Among 11 crystals that contain arsenic, one with a Young's modulus of 102.44 GPa to within 1.00 GPa is sought. Each candidate in turn is calculated with PET-OMAD-S in UPET 0.3.1.

From earlier calculations, the volumes per atom of the candidates are as follows.

| candidate | structure | volume per atom (Å³) |
|---|---|---|
| BaFe2As2 | I4/mmm | 18.9 |
| Al2Ga2InSb4As | C2 | 28.6 |
| Al2GaAs3 | P3m1 | 22.9 |
| BaMg2As2 | P-3m1 | 26.5 |
| Al3Ga2Sb2As2P | Cm | 24.5 |
| La2AsP | P4/mmm | 28.1 |
| Al3Ga3Sb2As4 | Pc | 24.8 |
| Ga7AsN6 | R3m | 12.6 |
| Ga7Sb4As3 | Cm | 25.9 |
| GaIn2As3 | P3m1 | 26.4 |
| Ga3In2As3N2 | Imm2 | 19.4 |

Earlier results for crystals that contain arsenic show that those with a larger volume per atom mostly have a lower Young's modulus. This relation guides the choice among the candidates. First, Al3Ga2Sb2As2P is calculated. Its Young's modulus comes out as 81.99 GPa. Too low a result calls for a smaller volume per atom. The choice falls on Ga3In2As3N2, whose volume per atom is 19.4 Å³, and it gives 103.17 GPa. With this result the search is complete after two runs, and this crystal is the one sought.